The target is a formation energy of −0.39 eV/atom, with a tolerance of 0.04 eV/atom. There are 12 crystals that contain silicon to choose from. We calculate them one at a time, with PBEsol in CP2K. The next table shows one known value per candidate. It is the volume per atom, taken from earlier calculations.

| candidate | structure | volume per atom (Å³) |
|---|---|---|
| SrGaSi | Pmma | 23.29 |
| Ni3RuSi4 | Pm | 12.33 |
| Co3PtSi2Ge2 | Pm | 13.13 |
| ZrSiGeSnO8 | Pm | 10.82 |
| CoPdSi4 | P4/mmm | 14.11 |
| Si4Ge4SnC | Cm | 20.28 |
| SiSn3 | P-4m2 | 32.27 |
| Pd4SiGe | Pmc2_1 | 14.64 |
| TiNi2RuSi8 | P2/m | 14.26 |
| SiSn3 | Fmm2 | 34.13 |
| Si5Ge2SnC2 | R3m | 17.56 |
| SiGe2 | I4/mmm | 18.23 |

The volume per atom is a good guide here. For crystals that contain silicon, earlier results show that a larger volume per atom mostly means a higher formation energy. We choose candidates with this in mind.

The search starts at Ni3RuSi4. There the formation energy is −0.58 eV/atom. This result is too low. So we pick a crystal with a larger volume per atom. We choose TiNi2RuSi8, whose volume per atom is 14.26 Å³. It gives −0.33 eV/atom. A straight line through the last two results puts the target at a volume per atom of about 13.80 Å³. Of the remaining candidates, CoPdSi4 comes nearest (14.11 Å³), and it gives −0.40 eV/atom. Here we have found the crystal we were looking for. No more candidates need checking.